A screen of crystals that contain cadmium by effective hole mass

Among 10 crystals that contain cadmium, we seek one whose effective hole mass is 0.77 mₑ within 0.06 mₑ, calculating candidates one by one with PBEsol+D3(BJ) in SIESTA 5.4.2.

Values of the band gap, known from earlier calculations, are given for each candidate in the table below.

| candidate | band gap (eV) |
|---|---|
| ZnCdC2O6 (R-3) | 3.4 |
| ZnCdAsI (P3m1) | 0.4 |
| CdCO3 (R-3c) | 2.9 |
| Li2CdSnS4 (I-42m) | 1.9 |
| Mg6Cd2SeS7 (Cm) | 2.4 |
| ZnCd4Se5 (I-4m2) | 0.8 |
| MgCd3Se2S2 (R3m) | 1.0 |
| Cd4Te2SeS (Cm) | 0.6 |
| Cd4TeSeS2 (Cm) | 0.6 |
| Mg2ZnCdSe4 (P3m1) | 1.5 |

Earlier results for crystals that contain cadmium show that those with a larger band gap mostly have a larger effective hole mass, and this guides the choice of candidates.

The first candidate is ZnCdAsI, with an effective hole mass of 0.14 mₑ. A value that is too low calls for a larger band gap, so Mg2ZnCdSe4, whose band gap is 1.5 eV, is calculated next, giving 0.41 mₑ. The last two results, taken along a straight line, suggest a band gap of roughly 3.0 eV. Among the candidates left, CdCO3 with 2.9 eV is the closest match and gives 1.62 mₑ. Joining the last two points by a straight line gives about 1.9 eV as the band gap for the target. Among those left, Li2CdSnS4 at 1.9 eV is nearest, with a result of 0.54 mₑ. From a linear estimate, the target should correspond to a band gap of about 2.1 eV. Next is Mg6Cd2SeS7, whose band gap of 2.4 eV is nearest to that, giving 0.61 mₑ. After five runs, the search stops short of its aim. The accumulated results and the guiding rule place the band gap of the wanted crystal between 2.4 eV and 2.9 eV. None of the remaining candidates lies in that interval, and the nearest value obtained was 0.61 mₑ, for Mg6Cd2SeS7.